For Ag2PbO2 (C2/c) I look for the biaxial strain in the (001) plane that brings the band gap to 1.46 eV, give or take 0.01 eV, using PBE in VASP 6.6.1. The settings available to me are -1.5, 0, +1.5 and +3 %, and no others.

At 0 % the first run gives 1.35 eV.
The value is below the target, but one point is not enough to know which way to go. At +3 % I get 1.46 eV.
That is inside the tolerance, and I need no further runs.